This section records a search among 14 crystals of space group P4/mmm for one with a longitudinal speed of sound of 8.149 km/s, with a tolerance of 0.100 km/s. Candidates are calculated one after another with MACE-MPA-0+D3(BJ) using MACE 0.3.16.

The search is guided by the mean atomic mass, known for all candidates and given below.

```
candidate	mean atomic mass (u)
SrLi2TaNbO7	41
Sr2InSbO6	51
NaLaZr2O6	44
Yb2SO	99
Ba2InSbO6	61
BaSrTeO	92
BaSrSO	68
NaLaTi2O6	35
K2PtI4	112
Ba2TiPbO6	63
Ti2SnPbO6	52
TiPbSeO2	73
BaSrZrSnO6	53
CuAgCl2	61
```

For crystals of space group P4/mmm, previous results indicate that the mean atomic mass and the longitudinal speed of sound tend to move in opposite directions, a higher mean atomic mass mostly accompanying a lower longitudinal speed of sound. The next candidate is chosen with this in mind.

Beginning with TiPbSeO2, the result is 4.914 km/s. Since the result falls short of the target, NaLaTi2O6 is chosen next for its lower mean atomic mass of 35 u. Its value is 8.088 km/s. This is the crystal sought, as its value is close enough to 8.149 km/s.